The goal is a maximum zone-centre phonon frequency without LO shift of 473.8 cm⁻¹ for ScInN2 (P4/mmm), give or take 2.0 cm⁻¹. The question is what strain along [001] under uniaxial stress gets there. We use PBEsol calculations in Quantum ESPRESSO to find out. Runs were possible at a fixed set of settings only. These were 0, +1, +2 and +3 %.

We start at 0 %. The result is 506.6 cm⁻¹. The first run sat at one end of the range of settings, and its value was too high. That leaves only settings on one side. The next run uses +2 %. It gives 473.2 cm⁻¹.

The target is reached at +2 %, where the result is 473.2 cm⁻¹. Exactly 473.8 cm⁻¹ would lie near +1.96 %, if we interpolate between the runs.